This section searches 9 crystals of space group R-3 for a formation energy of -0.697 eV/atom, within 0.070 eV/atom. Each candidate is calculated in turn with PBE in VASP. Previous calculations provide the volume per atom of all candidates. The table below lists them.

| candidate | volume per atom (Å³) |
|---|---|
| Y3CoAu5 | 20.90 |
| La2MnCoO6 | 11.81 |
| ZnPbCl6 | 25.82 |
| Co3AuSb8 | 21.61 |
| TiCoO3 | 10.37 |
| La2CoNiS6 | 18.77 |
| HfMoH2O6 | 9.17 |
| CaMo6S8 | 18.69 |
| CaCrB2O6 | 10.41 |

Within crystals of space group R-3, the formation energy is mostly higher where the volume per atom is larger. This rule from earlier results directs the search.

Candidate 1 is Co3AuSb8, with a formation energy of -0.106 eV/atom. The result is too high. So the search turns to a smaller volume per atom. The choice is CaMo6S8, at 18.69 Å³. Its result is -0.898 eV/atom. The straight line through the last two results points to a volume per atom of about 19.43 Å³. The next candidate is La2CoNiS6, at 18.77 Å³. Its value is -1.140 eV/atom. Contrary to the rule of thumb, La2CoNiS6 moved the result away from the target. Other factors besides the volume per atom play a part. The search goes on from here. With the result below the target, the search moves to a larger volume per atom and takes Y3CoAu5 (20.90 Å³), which gives -0.652 eV/atom. This is within the tolerance. This crystal is the one sought.